## A search over biaxial strain in the plane normal to [001] for a chosen shortest interatomic distance of SrCl2 (fluorite)

Calculations with PBEsol in the unnamed plane-wave code were used to determine at which biaxial strain in the plane normal to [001] the shortest interatomic distance of SrCl2 (fluorite) came to 2.966 Å, within 0.008 Å. Runs could be performed only at -3, 0, +0.5, +1 and +1.5 %.

The first value obtained, at 0 %, was 2.991 Å. The result up to this point had been too high. As stretching a crystal usually moves its atoms apart, −3 % lay on the side that should correct this, and it gave 2.951 Å. For −3 % and 0 %, two neighbouring settings, the results enclosed the target of 2.966 Å without either coming within the tolerance. I therefore recorded −3 % as the closest, with 2.951 Å. Along a straight line between the two results, the target was reached at about −1.87 %.